## Matching a target longitudinal speed of sound among crystals that contain palladium

Among 11 crystals that contain palladium, which one reaches a longitudinal speed of sound of 4.9 km/s, within 0.1 km/s? Calculations with MACE-MPA-0 in MACE go through them one at a time. Already known for all candidates is the mean atomic mass, listed below.

| candidate | structure | mean atomic mass (u) |
|---|---|---|
| Pd6SiGeSn | P-6 | 95.3 |
| PdSeS | P2_13 | 72.5 |
| Ba2PdPbO4 | I4/mmm | 81.5 |
| Fe12PdPt3 | I4/mmm | 85.1 |
| Ni3Pd | P-6m2 | 70.6 |
| Mn2Ni4PdPt | Pmmm | 80.8 |
| LuPdGe | P6_3mc | 118.0 |
| Ni2PdPtSi3Ge | Pm | 72.0 |
| Ti2CuPd | Pmm2 | 66.4 |
| Au3Pd5Sn8 | Pm | 129.5 |
| FeNiPdPt | Pmm2 | 104.0 |

Previous results for crystals that contain palladium point to a simple pattern. Where the mean atomic mass is higher, the longitudinal speed of sound is mostly lower, and the search follows that. First up is PdSeS, which gives 3.9 km/s. That is too low, so a crystal with a lower mean atomic mass is next: Ti2CuPd, whose mean atomic mass is 66.4 u. It gives 4.9 km/s. That matches 4.9 km/s closely enough, so this crystal is the one.